The search covers 9 films that contain aluminium, with a surface energy of 0.44 J/m², within 0.06 J/m², as the aim. One candidate at a time is calculated with PET-MAD-S 1.6+D3(BJ) in UPET.

For each candidate the mean nearest-neighbour distance is known from earlier calculations and appears in the following table.

| candidate | crystal structure | film | mean nearest-neighbour distance (Å) |
|---|---|---|---|
| AlP(10-10) | wurtzite | 16.7 Å | 2.331 |
| AlGa4P5(11-20) | R3m | 3.8 Å | 2.289 |
| Al2SiO5(001) | Cmcm | 13.6 Å | 1.754 |
| VAlC2(11-20) | R3m | 8.1 Å | 1.862 |
| BaAl2Te4(100) | I422 | 12.7 Å | 2.758 |
| AlInP2(11-20) | R3m | 6.0 Å | 2.377 |
| ZnAlPS(11-20) | R3m | 9.6 Å | 2.285 |
| YAlO3(11-20) | R-3c | 10.6 Å | 1.932 |
| AlIn4Sb2P3(11-20) | R3m | 8.6 Å | 2.529 |

In films that contain aluminium, as earlier results show, the surface energy mostly falls as the mean nearest-neighbour distance rises, being lower where the mean nearest-neighbour distance is larger, and the choice follows this.

The search starts with Al2SiO5(001), which gives 1.86 J/m². Too high. Moving to a larger mean nearest-neighbour distance, the next candidate is AlIn4Sb2P3(11-20) (2.529 Å), which gives 0.69 J/m². Drawn through the last two results, a straight line meets the target at a mean nearest-neighbour distance of about 2.695 Å. Nearest among those left is BaAl2Te4(100), at 2.758 Å. It yields 0.30 J/m². The results so far, together with the rule that guided the search, place the mean nearest-neighbour distance of the wanted crystal between 2.529 Å and 2.758 Å, yet no untried candidate falls in that interval. The closest result, 0.30 J/m², belongs to BaAl2Te4(100), and the search ends here after three runs.